The task in this entry is to find the biaxial strain in the (0001) plane at which the volume per atom of TiSiC2 (R3m) comes to 11.24 Å³, with a tolerance of 0.03 Å³. I use PBEsol in VASP. Only the settings -2, -1, 0, +1 and +2 % are open to calculation.

I start at 0 % and obtain 11.59 Å³.

With the value too high at this point, I use the fact that stretching a crystal usually gives it more volume. Accordingly I run −2 % next, which gives 11.25 Å³.

So −2 % is the answer, with 11.25 Å³, reached in two runs.